This search uses PET-OMat-S in UPET 0.3.1 to calculate the maximum zone-centre phonon frequency without LO shift of 10 crystals that contain samarium, one at a time, until one comes to 365.9 cm⁻¹ within 20.0 cm⁻¹. Each candidate's mean nearest-neighbour distance is available from earlier work, summarised here:

| candidate | mean nearest-neighbour distance (Å) |
|---|---|
| LaSmCrGa6 (F-43m) | 2.66 |
| SmCoPF (P4/nmm) | 2.36 |
| Sm2VZnO6 (P4/mmm) | 2.06 |
| Li2NdSm (Heusler) | 3.30 |
| SmPTe (P4/nmm) | 2.99 |
| SmLuTe2 (R-3m) | 3.05 |
| SmBiTe (P4/nmm) | 3.21 |
| SmAgO3 (cubic perovskite) | 2.19 |
| NaSmNi4Si2 (P-6m2) | 2.47 |
| SmTi2AlN (P4/mmm) | 2.35 |

The choice is guided by a trend seen earlier for crystals that contain samarium: those with a larger mean nearest-neighbour distance tend to have a lower maximum zone-centre phonon frequency without LO shift. Candidate one is LaSmCrGa6, and it gives 236.8 cm⁻¹. Since the value falls short, we turn to SmCoPF, with a smaller mean nearest-neighbour distance of 2.36 Å. The result is 374.1 cm⁻¹. This crystal fits the target, and the search ends here.